At which pressure does the electronic permittivity of SrTiO3 (cubic perovskite) come to 6.24, within 0.01? Calculations with PBE, performed in Quantum ESPRESSO 7.5, are used to answer this. Calculations are available only at the following settings: 0, 4, 8, 12 and 16 GPa.

A first calculation at 0 GPa yields 6.28. With the first run at the limit of the range giving too high a value, the remaining settings all lie on one side of it. Of these, 8 GPa is taken next. The result is 6.20. Drawing a straight line through the two most recent results gives an estimate of about 4.0 GPa. At 4 GPa, the nearest setting available, the value is 6.24. This satisfies the tolerance, and the search is concluded.

All runs discussed in the preceding text are summarized in the table below, in order of execution.

```
pressure (GPa),electronic relative permittivity
0,6.28
8,6.20
4,6.24
```